A screen of films that contain indium by electron affinity

The question addressed here is which of 11 films that contain indium reaches an electron affinity of 3.37 eV, allowing a deviation of 0.05 eV. Candidates were calculated singly with HSE06 in VASP. The crystal structures used here had previously been relaxed with LDA.

The band gap of each candidate is known from earlier calculations and is listed in the table below.

| candidate | crystal structure | film | band gap (eV) |
|---|---|---|---|
| ScIn3Te2Se2(100) | – | 8 Å, Se at the surface | 1.217 |
| In3As2P(010) | Imm2 | 6.3 Å | 1.064 |
| In3SbAsP(100) | Imm2 | 6.5 Å | 0.581 |
| InCuTe2(110) | I-42d | 4.3 Å | 1.753 |
| GaInSb2(100) | Pmn2_1 | 8.8 Å | 1.550 |
| Al5InSb6(10-10) | P31m | 13.1 Å | 1.519 |
| ScIn3Te4(100) | – | 8 Å, Te at the surface | 0.943 |
| ScInCu2O4(010) | C2/m | 8.1 Å | 1.944 |
| InSb(110) | zinc blende | 9.1 Å | 1.345 |
| InTlSe2(101) | I4/mcm | 7.6 Å | 1.820 |
| ScInN2(110) | P4/mmm | 9.0 Å | 1.086 |

The selection is guided by earlier results for films that contain indium: in these, a larger band gap mostly goes with a smaller electron affinity.

A first calculation on Al5InSb6(10-10) yields 3.79 eV. To lower the result, a candidate with a larger band gap is needed. InTlSe2(101), at 1.820 eV, gives 3.36 eV. This crystal meets the target within the tolerance and is the one sought.